This workflow searches 14 crystals that contain antimony for one whose minimum direct gap equals 3.153 eV to within 0.100 eV, calculating candidates one after another with HSE06 in VASP 6.6.1. A prior relaxation with PBEsol provided the crystal structures on which these calculations are based. The table below gives the mean atomic mass of each candidate, which is available before the search begins.

| candidate | mean atomic mass (u) |
|---|---|
| Al2SbAs (R3m) | 62.66 |
| AlIn3Sb3As (R3m) | 101.46 |
| ScPtSb (half-Heusler) | 120.60 |
| GeSb2O6 (R3) | 45.79 |
| BiSbTe2Se (C2) | 132.98 |
| GaIn4Sb5 (Imm2) | 113.78 |
| OsSbS (P2_1/c) | 114.68 |
| LiSbSeO (R3m) | 55.92 |
| LiSbTe2 (P-3m1) | 95.97 |
| Al2InSb2As (Imm2) | 81.20 |
| CaLiSb (P4/nmm) | 56.26 |
| In4Sb3As (P-43m) | 112.44 |
| Rb2Al2Sb2O7 (P-3m1) | 44.65 |
| LiSbSe2 (P3m1) | 71.66 |

Since, among crystals that contain antimony, the minimum direct gap has mostly been smaller where the mean atomic mass is higher, the workflow takes this into account when choosing the next candidate.

The first candidate is GaIn4Sb5, whose minimum direct gap comes out as 0.434 eV. With the last result too low, GeSb2O6 is chosen next for its lower mean atomic mass of 45.79 u. Its calculation gives 3.136 eV. This crystal satisfies the target within the tolerance, which ends the search after two runs.